## Finding a wanted effective electron mass among crystals of four elements

Calculations with PBE in SIESTA 5.4.2 are run on 9 crystals of four elements, one after the other, until one has an effective electron mass of 0.362 mₑ within 0.050 mₑ.

The minimum direct gap of each candidate is known from earlier calculations:

| candidate | structure | minimum direct gap (eV) |
|---|---|---|
| Na3CaLaSe4 | P-43m | 2.57 |
| Hf2SiGeO8 | Pmmm | 1.47 |
| Sr2ZrHfO6 | I4/m | 3.80 |
| Sc2SiGeO7 | Cm | 4.42 |
| Mg2Be2TeSe3 | R3m | 1.19 |
| RbScTi2O6 | I-42m | 1.88 |
| La2ScAlO6 | I4/m | 3.53 |
| Be3CdSe2S2 | P3m1 | 2.24 |
| AlGaInAs3 | Cm | 0.35 |

Among crystals of four elements, earlier results link a larger minimum direct gap to a larger effective electron mass in most cases. We use this to choose.

1. Sc2SiGeO7 is calculated first. The effective electron mass is 2.422 mₑ.
2. This is too high. A crystal with a smaller minimum direct gap is next: AlGaInAs3, with 0.35 eV. It gives 0.029 mₑ.
3. A straight line through the last two results puts the target at a minimum direct gap of about 0.92 eV. Of those left, Mg2Be2TeSe3 is nearest, with 1.19 eV. It gives 0.192 mₑ.
4. The linear estimate for the minimum direct gap is about 2.07 eV. Be3CdSe2S2 comes closest among the remaining candidates, at 2.24 eV. Result: 0.325 mₑ.

This is the crystal sought. The search ends after four runs.